Among 10 crystals of space group C222_1, we look for one with a density of 4.420 g/cm³ within 0.080 g/cm³, calculating the density with SevenNet-0 in SevenNet 0.13.0 for one candidate at a time. The table below lists the known mean atomic mass of every candidate.

```
candidate  mean atomic mass (u)
HfSiO4                     45.1
NaLiAl2O4                  18.5
AlGaIn3P5                  59.6
In3As2P                    87.5
AlGa2As3                   65.2
BaCaSi4                    48.3
Na2ZnGeO4                  31.0
SnSiO4                     35.1
Ba2Si3Ge                   71.9
ZrSiO4                     30.6
```

Among crystals of space group C222_1, a higher mean atomic mass mostly goes with a higher density, according to earlier results. The search uses this to pick the next candidate.

For the first candidate, In3As2P, the calculation yields 5.129 g/cm³.

Since the result is too high, the next candidate has a lower mean atomic mass. We choose Ba2Si3Ge (71.9 u) and obtain 4.423 g/cm³.

This crystal meets the target of 4.420 g/cm³, and the search stops.